Using VASP with PBEsol, I went through 14 films with (010) faces one at a time to find one with an ionisation energy of 4.137 eV, within 0.100 eV.

The table lists the band gap of each candidate, known from previous calculations.

```
candidate         crystal structure              film  band gap (eV)
Li3AuS2(010)                   Ibam             5.6 Å            2.4
InAlN2(010)                      Cm             8.3 Å            1.1
Ga2In3As2P3(010)               Imm2             8.2 Å            0.8
SiGe(010)                      C2/c  11.8 Å, H-capped            0.9
Sc3GaIn2N6(010)                C2/m            14.4 Å            0.7
GeSnS2(010)                      Cm             7.8 Å            0.8
NbAlO4(010)                    Pnc2            11.5 Å            3.0
Sc2AlIn2N5(010)                Imm2             6.8 Å            1.0
Ba2LaTaO6(010)                 C2/m             6.0 Å            2.3
Mg5ZnO6(010)                   Cmmm            19.0 Å            2.4
AlGa2In2P5(010)                Imm2             7.9 Å            1.1
Ga5SbAs2P2(010)                  Cm             4.0 Å            1.5
TaNbO5(010)                  P2_1/m             3.8 Å            2.7
Si5Sn(010)                     Imm2  17.8 Å, H-capped            0.4
```

Past results on films with (010) faces point one way. A larger band gap usually comes with a higher ionisation energy, and that helps decide what to try. First candidate: Ga5SbAs2P2(010). Its ionisation energy comes out at 5.246 eV. The result is above the target, so the next candidate should have a smaller band gap. Sc3GaIn2N6(010) has 0.7 eV and comes out at 4.103 eV. This crystal fits the target of 4.137 eV. The search ends here.